This entry records a search over strain along [100] under uniaxial stress for CaCo2O4 (Pnma). The target is an effective electron mass of 1.85 mₑ, within 0.01 mₑ, and each run is an r2SCAN calculation in VASP. The available runs cover -1, -0.5, 0, +0.5 and +1 % and nothing in between.

At -1 % the result is 1.83 mₑ.

My first run used a setting at one end of the available range, and the value came out too low. That left only the settings on one side. I ran -0.5 % next, and it gave 1.85 mₑ. This result meets the target within the tolerance, and two runs were enough.